A screen of crystals that contain zirconium for a desired minimum direct gap

The aim is to identify, among 12 crystals that contain zirconium, one with a minimum direct gap of 3.789 eV within 0.100 eV, and to this end the candidates are calculated one at a time with PBEsol in CP2K 2026.2.

The formation energy of each candidate, known from earlier calculations, is listed in the following table.

| candidate | structure | formation energy (eV/atom) |
|---|---|---|
| ZrHf2GeO8 | Pmm2 | −3.02 |
| Zr3TiO8 | I-42m | −3.41 |
| ZrHf3O8 | P2/m | −3.62 |
| ZrSnPb2O6 | P4mm | −1.90 |
| SrZr2PbO6 | P4/mmm | −2.93 |
| Zr3HfS8 | Amm2 | −1.47 |
| ZrTiSn2O6 | Fm-3m | −2.38 |
| Zr3TiS8 | Amm2 | −1.37 |
| ZrNbNO3 | P2_1 | −2.67 |
| Sr2ZrSnS6 | P-3m1 | −1.30 |
| Zr2HfTiO8 | C2/m | −3.40 |
| ZrSi2C3 | P6_3mc | −0.02 |

The choice of candidates is guided by earlier results for crystals that contain zirconium, in which the minimum direct gap is mostly smaller where the formation energy is higher.

The search opens with ZrTiSn2O6, for which the minimum direct gap comes to 1.691 eV. This falls short of the target, and the search therefore turns to a crystal with a lower formation energy, namely ZrHf3O8 (−3.62 eV/atom). Its result is 3.724 eV. With this result, the crystal in question is identified as the one that was sought, after two runs in total.